Which share of O replaced by S gives HfTi3O8 (Cmmm) a volume per atom of 15.466 Å³, to within 0.500 Å³? This is determined by calculations with PBE in GPAW. Runs are possible at 0, 25, 50, 87.5 and 100 % only.

The first run, at 0 %, gives 11.236 Å³. Because the first run sat at the edge of the range and its value was too low, the search can only move in one direction. 25 % is next and yields 13.091 Å³. The last two results, joined by a straight line, reach the target at about 57 %. At 50 %, the nearest available setting, the result is 15.140 Å³. This matches the target within tolerance. Three runs in total.

All runs described above are listed below in the order in which they were made.

| share replaced (%) | volume per atom (Å³) |
|---|---|
| 0 | 11.236 |
| 25 | 13.091 |
| 50 | 15.140 |